The aim is to find the biaxial strain in the (001) plane at which TiO2 (Fd-3m) has a maximum zone-centre phonon frequency without LO shift of 986.93 cm⁻¹, to within 2.00 cm⁻¹. Runs are made with PBEsol in VASP. Only the following settings can be run: -2.4, -1.2, 0, +1.2 and +2.4 %.

Starting at 0 %, the value comes out as 989.94 cm⁻¹. The result lies above the target. To find the direction, a second point is calculated at +1.2 %. It gives 982.43 cm⁻¹. No available setting meets the tolerance. The target 986.93 cm⁻¹ falls between the results of the neighbouring settings 0 % and +1.2 %. Of these, 0 % comes closest, at 989.94 cm⁻¹. Drawing a straight line between the two results, the target would be reached at about +0.5 %.